This section shows how the biaxial strain in the (010) plane needed for a mean nearest-neighbour distance of 1.893 Å in Al2GaN3 (Cm) can be found by calculation. We accept a deviation of 0.001 Å and use PBEsol in VASP. Only the settings -1.5, -0.75, 0, +0.75 and +1.5 % are available for the calculations.

The first run, at +0.75 %, gives 1.906 Å. The value so far is too high. We know that stretching a crystal usually moves its atoms apart, so the next setting to try is −0.75 %. It gives 1.893 Å. This is within the tolerance of the target, so the search ends here after two runs.